## Finding a wanted density of states near the Fermi level among crystals of space group I4/mmm

We search 12 crystals of space group I4/mmm for a density of states near the Fermi level of 0.33 states/eV per atom within 0.03 states/eV per atom, computing one candidate at a time with HISS in the unnamed plane-wave code.

Previous calculations supply the volume per atom of all candidates, listed below.

\begin{tabular}{lr}
\hline
candidate & volume per atom (Å³) \\
\hline
Zr3Ag & 21.601 \\
ZrNb2CN2 & 11.139 \\
CuRh2 & 13.065 \\
Pt2Rh & 14.528 \\
Ta2V & 16.472 \\
AuPt2 & 15.813 \\
Pt3W & 14.889 \\
Hf3C2N & 12.111 \\
Pt3Mo & 14.823 \\
CuPt8 & 14.665 \\
Fe2NiPt5 & 14.406 \\
PdPt2 & 14.872 \\
\hline
\end{tabular}

We pick candidates with a simple rule that holds for crystals of space group I4/mmm: a larger volume per atom usually comes with a higher density of states near the Fermi level.

You start with Ta2V, which gives 1.10 states/eV per atom. Too high, so you choose ZrNb2CN2, whose volume per atom is smaller at 11.139 Å³. The calculation gives 0.32 states/eV per atom. The value is close enough to 0.33 states/eV per atom, so this crystal is the answer.